## Choosing the biaxial strain in the (001) plane for a desired mean nearest-neighbour distance in InHF2 (P4/mmm)

Using PBEsol+D3(BJ) as run in GPAW, calculations are performed for InHF2 (P4/mmm) at several values of the biaxial strain in the (001) plane until its mean nearest-neighbour distance lies within 0.0010 Å of 1.9561 Å. Only the settings -2.4, -1.6, -0.8 and 0 % are available for the runs.

The first calculation, at 0 %, gives 1.9624 Å.

Stretching a crystal usually moves its atoms apart, as is known from physics. With the current value too high, this fixes the side on which the next setting lies, and -0.8 % was therefore run. Its result was 1.9557 Å. With this result the target of 1.9561 Å is met within the tolerance, and the search ends.